From a set of 12 single layers, a crystal with an electron affinity of 0.56 eV, within 0.10 eV, is to be found by successive PBEsol+D3 calculations with GPAW. The crystal structures were not relaxed in these calculations but taken from a prior relaxation with r2SCAN+D3(BJ). Earlier calculations provide the band gap of every candidate, and these values are collected below.

```
candidate,band gap (eV)
Cd2I3Cl,2.4
InSe,1.5
MgCl2,6.3
Sb4Te5Se,0.5
ZnCdH4O4,2.7
PbI2,2.5
BiBrO,2.3
ZnPS3,2.2
In2Te5,1.1
BiSbTeSe2,0.8
AlHO2,5.0
Cd3Br4Cl2,3.4
```

The choice of candidates is guided by earlier results for single layers, in which those with a larger band gap mostly show a smaller electron affinity.

Calculation of the first candidate, BiSbTeSe2, gives 4.59 eV.

The result lies above the target, and the next candidate is therefore AlHO2, whose band gap is larger at 5.0 eV. A value of 0.54 eV is obtained.

The target of 0.56 eV is thus met by this crystal, and no further candidates were examined.